Tuning the volume per atom of Zn2SiGeN4 (P2_1) through the share of Zn replaced by Mg

The aim is to find the share of Zn replaced by Mg at which Zn2SiGeN4 (P2_1) has a volume per atom of 10.61 Å³, to within 0.02 Å³. The runs use LDA in CP2K 2026.2. Only a fixed set of settings can be run here: 0, 25, 75 and 100 %.

The first run, at 0 %, gives 10.48 Å³. Too low on the first run, at the edge of the range. Only one direction is left to search. With 75 %, the result is 10.84 Å³. The linear estimate from the last two runs is about 27 %. The closest available setting is 25 %, and it gives 10.60 Å³. That is within the tolerance, so the search stops here.

The table below lists every run so far, earliest first.

| share replaced (%) | volume per atom (Å³) |
|---|---|
| 0 | 10.48 |
| 75 | 10.84 |
| 25 | 10.60 |